Which of 12 crystals that contain hydrogen has an electronic permittivity of 4.57, within 0.10, is examined here with PBEsol in VASP 6.6.1, the electronic permittivity being calculated for one candidate at a time. The following table lists the candidates together with their minimum direct gap, taken from earlier calculations.

\begin{tabular}{lr}
\hline
candidate & minimum direct gap (eV) \\
\hline
NaLiH2 (P4/mmm) & 3.8 \\
SrH2 (fluorite) & 2.6 \\
LiH2BrO (Cmcm) & 4.5 \\
SrCaOsH6 (F-43m) & 2.5 \\
BaLiH3 (cubic perovskite) & 2.5 \\
Li2HIO (Pnma) & 4.4 \\
BaMgFeH6 (F-43m) & 1.4 \\
CaH2 (Pnma) & 3.6 \\
AlH3 (Pnnm) & 3.2 \\
InH3O3 (P6\_3/m) & 2.7 \\
YHF2 (P4/mmm) & 4.0 \\
SrMgFeH6 (F-43m) & 1.4 \\
\hline
\end{tabular}

In earlier results for crystals that contain hydrogen, crystals with a larger minimum direct gap were mostly found to have a lower electronic permittivity, and this was taken into account in choosing the next candidate.

1. The search is begun with NaLiH2, giving 3.64.
2. To raise the result, a crystal with a smaller minimum direct gap is selected: InH3O3 (2.7 eV). Its calculation yields 3.25.
3. The rule of thumb is not borne out by InH3O3, whose result lies further from the target. Factors other than the minimum direct gap are evidently involved, and further candidates are calculated. To raise the result, a crystal with a smaller minimum direct gap is selected: BaMgFeH6 (1.4 eV). Its calculation yields 6.02.
4. To lower the result, a crystal with a larger minimum direct gap is selected: SrH2 (2.6 eV). Its calculation yields 3.83.
5. The value is too low, and SrCaOsH6, having a smaller minimum direct gap of 2.5 eV, is therefore examined. It gives 4.59.

This crystal meets the target within the tolerance and is thus the one being looked for.